At which pressure does the minimum direct gap of SiO2 (rutile) reach 8.759 eV, within 0.040 eV? We answer this with GLLB-SC calculations in GPAW. Before these calculations, all structures had been relaxed with PBE. Runs are only possible at the settings 0, 3, 6, 9 and 12 GPa.

We start at 0 GPa and obtain 8.241 eV. 3 GPa is tried next and gives 8.428 eV. It was the only direction left, because the first run used an extreme setting and its value was too low.

A straight line through the last two runs reaches the target at about 8.3 GPa. The nearest available setting is 9 GPa, which gives 8.780 eV. The result lies within the tolerance, and the search ends after three runs.